This search seeks the number of layers at which the minimum direct gap of ZrS2 (CdI2 type) equals 1.96 eV within 0.01 eV, computed with SCAN in VASP. The underlying crystal structures were obtained by relaxation with PBE+D3(BJ). The accessible settings are restricted to 1, 2, 3 and 4 layers.

Starting at 4 layers gives 1.91 eV. Since the first run used an end setting and fell short, the remaining candidates lie on one side only. The next run, at 3 layers, gives 1.96 eV. The result lies within tolerance, so the search stops after two runs.